The aim is to find which of 13 crystals of space group P-3m1 has a longitudinal speed of sound of 3.4 km/s, within 0.2 km/s. The longitudinal speed of sound is calculated with MACE-MPA-0 in MACE, one candidate at a time.

The following table summarizes the volume per atom of the candidates, as obtained in earlier calculations.

```
candidate   volume per atom (Å³)
Ti4In2CO                  14.925
Sc2GaN3                   10.859
ScInCu2O4                 13.732
Ir2RuSi6                  15.572
Sc2O3                     11.256
HfTa2C3                   11.527
AlGa3Au4O8                12.334
YSc2N3                    12.625
Zr3HfV2N6                 11.275
LuY2N3                    14.380
VMo3N4                     9.726
LuScAl2O6                 10.966
LiMg2Ag3                  17.884
```

Earlier results for crystals of space group P-3m1 show that those with a larger volume per atom mostly have a lower longitudinal speed of sound. This guides the choice of candidates.

1. The first calculation is made for YSc2N3 and yields 8.9 km/s.
2. Since the result is above the target, a crystal with a larger volume per atom is chosen next. This is LiMg2Ag3, whose volume per atom is 17.884 Å³, and its result is 3.5 km/s.

This crystal meets the target of 3.4 km/s within the tolerance, and the search ends after two runs.